# Selecting a candidate by ionisation energy from films that contain oxygen

Using SIESTA 5.4.2 with LDA, 11 films that contain oxygen are screened one at a time for an ionisation energy of 7.3 eV, within 0.2 eV. Earlier calculations give the band gap for every candidate, as listed below.

```
candidate     crystal structure    film  band gap (eV)
HfSiO4(110)            I4_1/amd   7.0 Å           4.29
Cd2SnO4(010)               Pbam  10.0 Å           0.74
Ca4SbPO(100)               I4mm   9.1 Å           0.64
In2O3(0001)                R-3c  12.1 Å           1.33
GeO2(0001)               P3_121   9.4 Å           2.72
HfTiO4(100)               I-4m2   5.8 Å           2.53
HfWO4(100)               P4/nmm   3.5 Å           0.23
MgGeO3(001)                Pnma   9.9 Å           1.81
CaSO4(001)                 Cmcm  14.0 Å           5.83
ZnO(100)               P4_2/mnm   5.5 Å           1.77
SrWO4(001)               I4_1/a  11.8 Å           4.12
```

As earlier results for films that contain oxygen show, a larger band gap usually means a higher ionisation energy. Candidates are chosen with this in mind. A first calculation for HfSiO4(110) returns 8.0 eV. Next, SrWO4(001), picked for its smaller band gap of 4.12 eV because the last value was too high. It returns 7.2 eV. That matches the target of 7.3 eV, and the search ends after two runs.